Matching a wanted ionisation energy among films with (010) faces

Among 12 films with (010) faces, one is sought whose ionisation energy is 4.74 eV, within 0.10 eV. Each candidate is calculated in turn, using PBEsol in the unnamed code. Below, the band gap of each candidate is given. All values stem from earlier calculations.

```
candidate              crystal structure                    film  band gap (eV)
Mg2CdSe3(010)                         Cc                   6.3 Å          2.269
Sc5Al5In10As4N16(010)                  –  8 Å, As at the surface          1.056
Mg5Se2S3(010)                         Cm                   8.2 Å          2.962
ZrGeO4(010)                         Cmmm                   6.7 Å          1.865
ThTi2O6(010)                        C2/m                   5.7 Å          2.911
CaF2(010)                           Pnma                   7.1 Å          6.681
NaCdSb(010)                         Pnma                  11.8 Å          0.242
Mg2Zn3Te5(010)                       R3m                   6.6 Å          1.951
AlGa4SbAs4(010)                       Cm                   8.1 Å          0.863
CaZrS3(010)                         Pnma                   7.4 Å          1.362
HfSiO4(010)                         Cmmm                  13.0 Å          1.528
Sn2S3(010)                          Pnma                   5.7 Å          1.579
```

For films with (010) faces, a larger band gap mostly goes with a higher ionisation energy. The search uses this as a guide. The first candidate is Mg5Se2S3(010). Its ionisation energy comes out as 6.31 eV. The value is too high. So the search moves to a smaller band gap. The next candidate is AlGa4SbAs4(010) (0.863 eV), which gives 4.94 eV. On a straight line through the last two points, the target lies at a band gap of about 0.557 eV. NaCdSb(010), with 0.242 eV, is nearest among those left. Its result is 3.90 eV. The search ended without a match. From the results so far and the search rule, the wanted crystal should have a band gap between 0.242 eV and 0.863 eV. None of the untried candidates lies in that range. The closest result was that of AlGa4SbAs4(010), with 4.94 eV.